## Searching crystals of space group P3m1 for a target effective hole mass

Among 13 crystals of space group P3m1, the aim is to find one with an effective hole mass of 2.659 mₑ, within 0.040 mₑ, by calculating the effective hole mass with LDA in VASP for one candidate after another. The crystal structures had been relaxed with r2SCAN before these calculations.

Values of the band gap for all candidates are available from earlier calculations and appear below.

| candidate | band gap (eV) |
|---|---|
| Y3Sc2InN6 | 0.40 |
| ScGa5N6 | 2.07 |
| InAlN2 | 0.35 |
| Zn4Te2SeS | 0.31 |
| SiGeSn4O8 | 1.28 |
| Zn3HgS4 | 0.66 |
| Pb2SeS | 1.12 |
| Al3Ga2InP6 | 1.00 |
| Sc3Ga2InN6 | 0.96 |
| ZrSiC2 | 0.83 |
| ScAlN2 | 2.71 |
| TiSiC2 | 1.00 |
| Zn4SiGeO8 | 1.89 |

Among crystals of space group P3m1, a larger band gap has mostly gone with a larger effective hole mass in earlier results, and this guides the search. The first candidate is TiSiC2, and its effective hole mass comes out as 0.363 mₑ. That is too low, so a crystal with a larger band gap comes next: ScAlN2, whose band gap is 2.71 eV. It gives 2.682 mₑ. Since this is within the tolerance of the target value, this crystal is the one that was looked for, found after two runs.